We look for the biaxial strain in the (111) plane that gives SrTe (rock salt) a density of 5.023 g/cm³, within 0.009 g/cm³, using LDA calculations in GPAW. The available runs cover 0, +1.2, +2.4 and +3.6 % and nothing in between.

We start at 0 % and obtain 5.145 g/cm³.

It is known that stretching a crystal usually lowers its density. With the current value too high, the search moves to +2.4 % and obtains 5.026 g/cm³. With the target reached within the tolerance, no further runs are needed. In total the search took two runs.